Which of the crystals that contain zinc has the band gap we want?

Which of these 11 crystals that contain zinc has a band gap of 3.8 eV, within 0.2 eV? We calculate the band gap for one candidate at a time, using PBE0@PBE in GPAW 26.7.0. Keep in mind that the structures were first relaxed with PBE, and only then were the values calculated with another method.

Before we start, the table shows the known mean atomic mass of every candidate.

| candidate | mean atomic mass (u) |
|---|---|
| Ba2ZnBiP (Ima2) | 116.00 |
| CaZnPt3O8 (R3m) | 62.98 |
| KNaZn2F6 (Fm-3m) | 30.68 |
| MgZn3O4 (Cc) | 35.56 |
| Zn3HgSeS3 (P3m1) | 71.49 |
| Li2ZnGe2O6 (P2) | 29.14 |
| Zn3CdSeS3 (Cm) | 60.46 |
| MgZnSiO4 (Imma) | 25.97 |
| ZnCO3 (R-3c) | 25.08 |
| ZnGeN2 (P2_1/c) | 41.51 |
| MgZn7S8 (P3m1) | 46.15 |

For crystals that contain zinc, a higher mean atomic mass mostly goes with a smaller band gap, as earlier results show. That helps us decide which candidate to try.

1. For KNaZn2F6, the first one we try, the band gap is 6.7 eV.
2. That is too high, so next we try a crystal with a higher mean atomic mass: Zn3HgSeS3, whose mean atomic mass is 71.49 u. It gives 1.7 eV.
3. With a straight line through the last two results, the target should be at a mean atomic mass of about 54.35 u. Nearest to that among the rest is Zn3CdSeS3, at 60.46 u, which gives 3.2 eV.
4. To bring the value up, we go to a crystal with a lower mean atomic mass: ZnGeN2, at 41.51 u. This gives 3.5 eV.
5. Too low. So we look for a lower mean atomic mass and choose MgZn3O4, at 35.56 u. Its result is 3.8 eV.

This crystal matches the target of 3.8 eV, so we are done after five runs.